The aim is to identify, among 16 crystals of four elements, a crystal whose mean nearest-neighbour distance is 1.5586 Å within 0.0400 Å. Candidates are calculated sequentially with PBEsol, using VASP 6.6.1.

The candidates and their known mean atomic mass are listed below.

```
candidate    structure  mean atomic mass (u)
Co2Sb2PS            Pm                    71
Al2GaBiAs2       I-4m2                    80
AlIn2As2N        I-4m2                    70
LiAgCO3         P2_1/c                    29
LaSc2BiO6       P4/mmm                    53
HfNiRuSi2         Cccm                    79
CdHgTeS            R3m                   118
ScAl2InN4        I-42m                    34
NaLi2Co3O6        C2/m                    26
Mg2AgBiO4       Pmc2_1                    54
SrZnAsI           Pmm2                    89
MgCd5Se3S3        P3m1                    77
NiCuIrRu         F-43m                   104
MgZn3Hg2Se6         P1                    91
CuAgB2H8          P3m1                    17
InB3AsN3          P3m1                    33
```

Among crystals of four elements, a higher mean atomic mass has in earlier results mostly gone with a larger mean nearest-neighbour distance, and the choice is made accordingly.

1. The first candidate is HfNiRuSi2, with a calculated mean nearest-neighbour distance of 2.3928 Å.
2. Since the value exceeds the target, the search moves to a lower mean atomic mass and takes CuAgB2H8 (17 u). Its result is 1.3453 Å.
3. A straight line through the last two results places the target at a mean atomic mass of about 30 u. Of the remaining candidates, LiAgCO3 comes closest, at 29 u, and gives 1.5419 Å.

The value is within the tolerance of the target, so this is the crystal that was looked for, and three runs were needed.